Calculations with r2SCAN+D3(BJ), performed in VASP, are used to determine the pressure at which Cu2AsCl (P3m1) attains a Fermi velocity of 5.14 ×10⁵ m/s, to within 0.03 ×10⁵ m/s. The set of settings at which calculations were possible is limited to 0, 1.5, 3 and 4.5 GPa.

Calculated at 0 GPa, the value is 4.82 ×10⁵ m/s. A value that is too low at an extreme setting leaves only one direction open. Accordingly, 1.5 GPa was examined next, and it gave 4.99 ×10⁵ m/s. A linear estimate from the last two runs places the target near 2.8 GPa. The closest setting that can be used is 3 GPa, and there the value is 5.16 ×10⁵ m/s. The result is therefore within the tolerance, and the search concludes.

The complete sequence of runs is given in the table that follows, beginning with the earliest.

| pressure (GPa) | mean Fermi velocity (×10⁵ m/s) |
|---|---|
| 0 | 4.82 |
| 1.5 | 4.99 |
| 3 | 5.16 |